Among 15 crystals with the rock-salt structure, I looked for one with a heat capacity at 300 K of 18.2 J/(K·mol of atoms) within 0.3 J/(K·mol of atoms), calculating the heat capacity at 300 K with LDA in VASP for one candidate at a time.

Table 1 lists the volume per atom of each candidate, taken from earlier calculations.

| candidate | volume per atom (Å³) |
|---|---|
| SrS | 25.86 |
| SrSe | 28.86 |
| MgS | 16.90 |
| ScAs | 19.31 |
| ScSe | 19.14 |
| PbTe | 32.70 |
| BaSe | 34.59 |
| SnSe | 25.72 |
| LiCl | 15.38 |
| AlN | 8.11 |
| CaSe | 24.42 |
| BaS | 31.35 |
| CaTe | 30.10 |
| TiN | 9.11 |
| ScN | 10.90 |

The choice of candidates was guided by earlier results for crystals with the rock-salt structure, in which a larger volume per atom was mostly accompanied by a higher heat capacity at 300 K. My first calculation was for AlN, giving 15.9 J/(K·mol of atoms). Since the result is below the target, the next candidate was LiCl, with a larger volume per atom of 15.38 Å³. This gave 24.0 J/(K·mol of atoms). A straight line through the last two results puts the target at a volume per atom of about 10.17 Å³. Of the remaining candidates, ScN comes closest, at 10.90 Å³, and it gave 18.7 J/(K·mol of atoms). Drawing a straight line through the two most recent points, I expect the target at a volume per atom of roughly 10.48 Å³. I therefore calculated TiN, whose volume per atom of 9.11 Å³ is the closest left, and obtained 18.3 J/(K·mol of atoms). With this result inside the tolerance, I identified this crystal as the one sought.